Which of 8 crystals that contain carbon has a density of states near the Fermi level of 0.17 states/eV per atom, within 0.03 states/eV per atom? We calculate the density of states near the Fermi level with PBE+D3(BJ) in Quantum ESPRESSO 7.5, one candidate at a time. Before these calculations, the structures had been relaxed with another method, PBE.

The table below lists the mean atomic mass of each candidate, which is already known.

| candidate | mean atomic mass (u) |
|---|---|
| Si4SnPbC4 (Imm2) | 48.63 |
| Si4GeSnC4 (Imm2) | 35.17 |
| K5AuCO (R3m) | 52.56 |
| Si3C (R3m) | 24.07 |
| K5AuSeC (R3m) | 60.43 |
| Ba3C (P6_3/mcm) | 106.00 |
| K5AuCS (R3m) | 54.57 |
| SnGeSiC (Cm) | 57.86 |

Earlier results for crystals that contain carbon show that those with a higher mean atomic mass mostly have a higher density of states near the Fermi level. We use this to guide the choice of the next candidate.

For K5AuSeC, the first candidate, the calculated density of states near the Fermi level is 0.85 states/eV per atom.

That is too high. Moving to a lower mean atomic mass, we take Si4GeSnC4, whose mean atomic mass is 35.17 u. Its result is 0.09 states/eV per atom.

Since the result is below the target, we look for a higher mean atomic mass. Si4SnPbC4, at 48.63 u, gives 0.17 states/eV per atom.

That is close enough to 0.17 states/eV per atom, and the search among the crystals is complete.